## Which thickness of a film with (001) faces gives VC (rock salt) the wanted mean nearest-neighbour distance

At which thickness of a film with (001) faces does the mean nearest-neighbour distance of VC (rock salt) reach 2.0008 Å, within 0.0020 Å? We answer this with PBEsol calculations in VASP. The available runs cover 4.1, 10.3, 16.5 and 22.6 Å and no other settings.

The first run, at 16.5 Å, gives 2.0168 Å. Too high, but a single run does not tell us the direction. At 4.1 Å the result is 1.9881 Å. Since the target falls between the values at 4.1 Å and 16.5 Å, the next run is at 10.3 Å. The result is 2.0019 Å. This is within the tolerance, so the search stops here.